This search looked for a crystal among 11 crystals that contain indium whose formation energy came to −2.4203 eV/atom within 0.0800 eV/atom, calculating each candidate in turn with PW91 in VASP 6.6.1.

The mean nearest-neighbour distance of each candidate was known from earlier calculations and is listed in the table below.

| candidate | structure | mean nearest-neighbour distance (Å) |
|---|---|---|
| InAgSe2 | I-42d | 2.65 |
| KIn2AgSe4 | I-4 | 2.71 |
| Nb6AlIn | Pm-3 | 2.64 |
| InNiSi | I4mm | 2.57 |
| Nb3In | Pm-3n | 2.74 |
| Sc2Al2InN5 | C2/m | 2.13 |
| GaInAs2 | P4/mmm | 2.82 |
| InAg2Sn | Cmmm | 3.12 |
| Al2GaInO6 | R3 | 1.92 |
| AlGa2InS6 | R3 | 2.42 |
| MgIn2O4 | spinel | 2.09 |

Since earlier results for crystals that contain indium had mostly paired a larger mean nearest-neighbour distance with a higher formation energy, this relation was used to pick the next candidate.

First, AlGa2InS6 was calculated, giving −0.6430 eV/atom.

This was too high, so a crystal with a smaller mean nearest-neighbour distance came next: Al2GaInO6, with 1.92 Å. It gave −2.4001 eV/atom.

With this result, the crystal that had been sought was found after two runs.